The strain normal to the plane of BiS2 (C2/m) is to be brought to 1.59 %, within 0.10 %, by choosing the biaxial strain in the (001) plane. The calculations use VASP 6.6.1 with PBE+D3(BJ). Calculations can be done at -2, -1, +1 and +2 % and at no other setting.

The first value, obtained at +1 %, is -0.71 %. It is known that a crystal that is stretched in a plane usually gets thinner across it. With the current value too low, the search continues at -1 %, which yields 0.76 %. A straight line through the two latest results crosses the target near -2.1 %. The closest available setting is -2 %, and it yields 1.64 %. With this value the target of 1.59 % is met, and no further run is needed.